## Controlling the mean nearest-neighbour distance of MgZnO2 (P3m1) with the thickness of a film with (11-20) faces: a worked exercise

The mean nearest-neighbour distance of MgZnO2 (P3m1) depends on the thickness of a film with (11-20) faces. We look for the thickness of a film with (11-20) faces at which it equals 1.928 Å, within 0.001 Å. All runs use PBE in VASP. Only the settings 4.9, 6.6, 8.2 and 9.9 Å are available for the calculations.

The first run is at 4.9 Å. It gives 1.926 Å.
A first result below the target at the outermost setting leaves only one direction open. The search therefore turns to 8.2 Å and finds 1.944 Å.
The target lies between the results at 4.9 Å and 8.2 Å. So we try 6.6 Å, which lies between them. It gives 1.928 Å.
The tolerance is met. The search took three runs.